This search looks for a density of 5.422 g/cm³, within 0.200 g/cm³, among 9 crystals of space group Cmmm that contain oxygen. Each candidate is calculated in turn with SevenNet-l3i5 in SevenNet. The following table gives the known mean atomic mass for all candidates.

```
candidate   mean atomic mass (u)
TaNbO4                        56
MnGeO4                        32
Hf3SnO8                       65
VGaO4                         31
Hf3TiO8                       59
Ta2O5                         63
Ba3Ti2TaO9                    56
ZrSiGe2O8                     33
NaLiTa2O6                     49
```

Previous results on crystals of space group Cmmm that contain oxygen indicate that the density is mostly higher where the mean atomic mass is higher. The search relies on this trend.

The first candidate is Hf3SnO8. Its density comes out as 9.808 g/cm³. This exceeds the target. The next candidate has a lower mean atomic mass. We choose VGaO4, with 31 u, which yields 4.966 g/cm³. A linear estimate from the last two results suggests a mean atomic mass near 34 u. The closest remaining candidate is ZrSiGe2O8, with 33 u. Its result is 5.342 g/cm³. It matches 5.422 g/cm³ within the tolerance. The search ends after three runs.